### Search among crystals of four elements for a target effective electron mass

Among 10 crystals of four elements, a crystal is sought whose effective electron mass is 0.16 mₑ, within 0.02 mₑ. Each candidate is calculated in turn with r2SCAN, using GPAW 26.7.0.

From earlier calculations, the candidates have the following values of band gap.

| candidate | band gap (eV) |
|---|---|
| In4SeC2S (I-4) | 0.809 |
| YTaPb2O6 (Pmm2) | 2.451 |
| MgCdHg2Se4 (Pmm2) | 0.642 |
| Al2GaInN4 (P-42m) | 2.383 |
| VCu3Se3S (R3m) | 0.992 |
| Ca6Bi3Br2Cl (P31m) | 1.466 |
| Y2SiGeO7 (Cm) | 5.167 |
| Ca3AsPO8 (R3m) | 5.359 |
| SiGe3N4O2 (P1) | 3.862 |
| Rb2NaYF6 (Fm-3m) | 7.594 |

Within crystals of four elements, earlier data show that crystals with a larger band gap mostly also have a larger effective electron mass. This is used to direct the search. The calculation for VCu3Se3S, the first candidate, gives an effective electron mass of 1.66 mₑ. As the value is above the target, MgCdHg2Se4 is tried next, having a smaller band gap (0.642 eV). It yields 0.07 mₑ. This is too low, so a crystal with a larger band gap is taken next: In4SeC2S, whose band gap is 0.809 eV. It gives 0.08 mₑ. Status: no match. Wanted band gap: between 0.809 eV and 0.992 eV, as inferred from the results so far and the search rule. Untried candidates in that range: none. Closest result: In4SeC2S, 0.08 mₑ.